Using PBEsol in PySCF 2.15.1, we search for the biaxial strain in the (110) plane at which the band gap of Al5As2P3 (I-4m2) equals 1.25 eV to within 0.01 eV. All crystal structures had first been relaxed with r2SCAN, and the calculations were then carried out on those structures. Here the choice is limited: a run can be performed at -2.25, -1.5, -0.75 and 0 %, and at no other setting.

Our first run is made at 0 % and returns 1.37 eV. A value that is too high at an end of the range tells us which way to go, since settings exist on one side only. The next step is -0.75 %, and this run gives 1.31 eV. A linear estimate from the last two runs places the target near -1.50 %. The nearest setting we can use is -1.5 %, and there the calculation gives 1.25 eV. Since this is within the tolerance of the target, the search ends at this point.